Tuning the minimum direct gap of Mo4Te3SeS4 (Cm) by biaxial strain in the (100) plane

The aim is to find the biaxial strain in the (100) plane at which Mo4Te3SeS4 (Cm) has a minimum direct gap of 0.61 eV to within 0.02 eV. Each run is a GLLB-SC calculation in GPAW. Before these calculations, the structures were relaxed with PBE+D3(BJ). The accessible settings are limited to -1.6, -0.8, 0, +0.8 and +1.6 %.

We start at +0.8 % and obtain 0.49 eV. The result falls short of the target. A run at +1.6 % shows which way to move, giving 0.38 eV.

By a linear estimate, the target lies at about −0.07 %. The next run uses 0 %, the nearest available, and gives 0.60 eV. This meets the target within the tolerance, which ends the search.